### Screening crystals that contain iodine for a target elastic constant C44

Among 13 crystals that contain iodine, the search looks for an elastic constant C44 of 7.75 GPa, within 1.00 GPa. Each candidate is calculated in turn with SevenNet-l3i5 in SevenNet. Candidates and their formation energy, known from earlier calculations:

```
candidate          structure  formation energy (eV/atom)
BaSrIN                   R3m                      -1.122
Mg2PI                    R3m                      -0.715
Cs2RbI3               I4/mmm                      -1.637
KTlI2                  P-3m1                      -1.182
RbPbI3      cubic perovskite                      -1.064
Cs2HfI3Br3               R3m                      -1.591
Au2C3I                  R-3m                       1.700
GaCu2IN2               I-4m2                       0.327
Cs2GeSnI6               P4/m                      -1.000
SrZrI2                 P-3m1                      -0.701
K2Na2I2O              I4/mmm                      -1.331
Mg2SnPI3              P4/mmm                      -0.595
Mg4AsI5                P-62m                      -0.921
```

The choice is guided by earlier results for crystals that contain iodine: where the formation energy is higher, the elastic constant C44 is mostly higher as well.

Calculated first, Au2C3I has an elastic constant C44 of 35.71 GPa. That is too high, so a crystal with a lower formation energy is next: SrZrI2, at -0.701 eV/atom. It gives 29.29 GPa. Too high, so next is Cs2RbI3, with its lower formation energy (-1.637 eV/atom). It comes out at 0.82 GPa. A linear estimate gives a formation energy of about -1.409 eV/atom. The closest remaining candidate is K2Na2I2O, at -1.331 eV/atom, with 5.26 GPa. A straight line through the last two results puts the target at a formation energy of about -1.159 eV/atom. Of those left, KTlI2 comes nearest (-1.182 eV/atom) and gives 7.31 GPa. The match to 7.75 GPa identifies this crystal as the one sought. Five runs were made in all.